Goal: an ionisation energy of 6.58 eV, within 0.10 eV, among 11 films with (100) faces. Method: r2SCAN in the unnamed code, applied to one candidate after another.

The mean nearest-neighbour distance of every candidate is known from earlier calculations. Here they are.

| candidate | crystal structure | film | mean nearest-neighbour distance (Å) |
|---|---|---|---|
| Al2O3(100) | C2/m | 5.8 Å | 1.782 |
| Ba2CdAs2(100) | Cmc2_1 | 6.8 Å | 2.861 |
| KAgSb2S4(100) | C2 | 13.6 Å | 2.538 |
| PbO2(100) | Pbcn | 5.1 Å | 2.035 |
| Zr5Ti5S2O18(100) | – | 10 Å, S at the surface | 1.959 |
| ScTaO4(100) | Cmmm | 6.7 Å | 1.887 |
| CuBiTeO(100) | P4/nmm | 10.0 Å | 2.359 |
| Sc2O3(100) | C2/m | 5.6 Å | 2.028 |
| Mg2Zn2HgSe5(100) | I-4m2 | 6.2 Å | 2.479 |
| Sr2ZrTiO6(100) | I4/m | 5.7 Å | 2.011 |
| Ga2In3As5(100) | Imm2 | 4.2 Å | 2.478 |

Earlier results for films with (100) faces show a trend. Those with a larger mean nearest-neighbour distance mostly have a lower ionisation energy. We use this to guide the choice.

The first candidate is Ga2In3As5(100). Its ionisation energy comes out as 5.42 eV.

The last result is too low. So the next candidate has a smaller mean nearest-neighbour distance: CuBiTeO(100), at 2.359 Å. It gives 3.94 eV.

The result for CuBiTeO(100) moved away from the target, against the rule of thumb. So the mean nearest-neighbour distance is not all that counts. The search continues. We are below the target. We pick a crystal with a smaller mean nearest-neighbour distance. That is Al2O3(100), with 1.782 Å, and it gives 7.31 eV.

Drawing a straight line through the last two results gives about 1.907 Å for the mean nearest-neighbour distance. Of those left, ScTaO4(100) (1.887 Å) is nearest: 7.27 eV.

Too high. The next choice is Sc2O3(100), whose mean nearest-neighbour distance is larger, at 2.028 Å. Its result is 6.64 eV.

This is the crystal we were looking for. Its result matches the target, 6.58 eV.